# Target longitudinal speed of sound in crystals of space group P4/mmm

The question is which of 9 crystals of space group P4/mmm reaches a longitudinal speed of sound of 5.712 km/s, with a tolerance of 0.100 km/s. Candidates are calculated individually with PBEsol in the unnamed code. For each candidate, the mean nearest-neighbour distance from earlier calculations is given below.

| candidate | mean nearest-neighbour distance (Å) |
|---|---|
| Ti4Al3CoCu8 | 2.5392 |
| Y2Sc5GaN8 | 2.2132 |
| Y2Sc5AlN8 | 2.1918 |
| Ti2TaNbC4 | 2.1747 |
| TaNbMo2 | 2.7656 |
| TiAl5Co | 2.5096 |
| TiNbAl2 | 2.8027 |
| MgZr2IN3 | 2.2993 |
| Y2Sc5InN8 | 2.2745 |

The candidates are crystals of space group P4/mmm. For such crystals of space group P4/mmm, earlier results link a larger mean nearest-neighbour distance with a lower longitudinal speed of sound in most cases. The choice relies on this link.

1. Y2Sc5AlN8 is calculated first and gives 9.041 km/s.
2. The value exceeds the target, so the search moves to a larger mean nearest-neighbour distance. TaNbMo2, at 2.7656 Å, gives 5.514 km/s.
3. Below target. Next is Ti4Al3CoCu8, chosen for its smaller mean nearest-neighbour distance (2.5392 Å), with the result 5.756 km/s.

This crystal is the one that was looked for, and the search ends here.